## Finding a crystal with a target transverse speed of sound among crystals of space group C2/m

We searched 15 crystals of space group C2/m for one with a transverse speed of sound of 1.332 km/s, to within 0.100 km/s. Candidates were calculated one after the other with PBEsol in VASP. We list below the mean atomic mass of all candidates, which is known beforehand.

| candidate | mean atomic mass (u) |
|---|---|
| Sc3InN4 | 38.2 |
| K2LaLuTe4 | 112.8 |
| ScAl5N6 | 22.0 |
| Ba2Cu2O3 | 64.2 |
| BiTeSe | 138.5 |
| KHgSe | 106.2 |
| K2NaN9 | 18.9 |
| Zn3SiGe2N6 | 37.8 |
| Ga2InCu3O6 | 45.1 |
| TiAl6Ni | 33.6 |
| NbMoSi4 | 50.2 |
| LiCrS2 | 30.8 |
| ScIn2Cu3O6 | 46.8 |
| Mg2ZnCdSe4 | 67.8 |
| AlInCu2O4 | 41.6 |

The choice is guided by earlier results for crystals of space group C2/m: those with a higher mean atomic mass mostly have a lower transverse speed of sound.

A first calculation for AlInCu2O4 gives 3.030 km/s.

This is above the target, so we turned to Mg2ZnCdSe4, whose mean atomic mass of 67.8 u is higher. Its result is 2.545 km/s.

A straight line through the last two results puts the target at a mean atomic mass of about 133.3 u. Of the candidates left, BiTeSe comes nearest (138.5 u), and it gives 1.348 km/s.

With this result, the crystal is identified after three runs.